This brief records a search for the pressure that brings the band gap of KBr (rock salt) to 4.925 eV, to within 0.020 eV, using PBE as implemented in Elk. The structures used here are those obtained from an earlier relaxation with r2SCAN. The runs were restricted to 0, 1, 2 and 4 GPa, and no other settings can be evaluated.

A first calculation is made at 2 GPa, with the result 4.706 eV. A second run is needed to find the direction, the first value being too low. It is made at 0 GPa and gives 4.429 eV. The straight line through the previous two results meets the target at about 3.6 GPa. Taking the nearest available setting, 4 GPa, the value obtained is 4.919 eV. This lies within the tolerance, and the search ends here.